The aim is to find the strain along [001] under uniaxial stress at which the transverse strain of SnH5CI3N2 (Amm2) equals 0.688 % to within 0.060 %. Calculations were performed with PBE in VASP. The computed settings are restricted to -2.4, -1.2, +1.2 and +2.4 %.

The search starts at +2.4 %, with a result of -0.578 %.
It is known that a crystal that is stretched in one direction usually shrinks across it. As the value so far is too low, the next run used -1.2 % and yielded 0.339 %.
The last two results, connected by a straight line, meet the target at about -2.6 %. At -2.4 %, the closest available setting, the result is 0.673 %.
-2.4 % yields 0.673 % and thus satisfies the target of 0.688 %. The search comprised three runs.